The question was which of these 11 crystals that contain indium reaches an effective electron mass of 0.122 mₑ, give or take 0.030 mₑ. I worked through them one by one with r2SCAN in VASP 6.6.1. For each candidate, the band gap is known from calculations done before:

\begin{tabular}{lrr}
\hline
candidate & structure & band gap (eV) \\
\hline
In4SiO8 & C2/m & 1.743 \\
Y2Sc4AlIn3N10 & C2 & 1.643 \\
Li2GaInS4 & I-4 & 3.134 \\
AlGa2In2SbAs4 & Cm & 0.602 \\
YScAlInN4 & Pmm2 & 1.709 \\
Nb2GaInO8 & P2 & 3.644 \\
Sc2AlInN4 & P3m1 & 2.111 \\
AlGa6InSb8 & F-43m & 0.359 \\
AlGa7In4As6P6 & P1 & 0.754 \\
KNa2InF6 & Fm-3m & 5.294 \\
Al3In3As5P & Cm & 1.230 \\
\hline
\end{tabular}

For crystals that contain indium, previous results suggest that a larger band gap tends to mean a larger effective electron mass, and I picked candidates accordingly.

I began with In4SiO8 and found an effective electron mass of 0.253 mₑ. Too high. Next I took Al3In3As5P, whose band gap is smaller (1.230 eV), and got 0.102 mₑ. That makes this the crystal I was after, matching 0.122 mₑ closely enough.